This section describes how I searched for the biaxial strain in the (001) plane at which the density of BaCo2Bi2O (P4/mmm) equals 8.428 g/cm³ within 0.005 g/cm³, with calculations at the PBE level in VASP. Only -2.25, -1.5, -0.75 and 0 % can be used as settings.

The first run, at 0 %, gives 8.395 g/cm³.

At this point the result was too low. It is known that stretching a crystal usually lowers its density, so the next run used −0.75 % and gave 8.431 g/cm³. That is close enough to the target of 8.428 g/cm³, and no further runs were needed.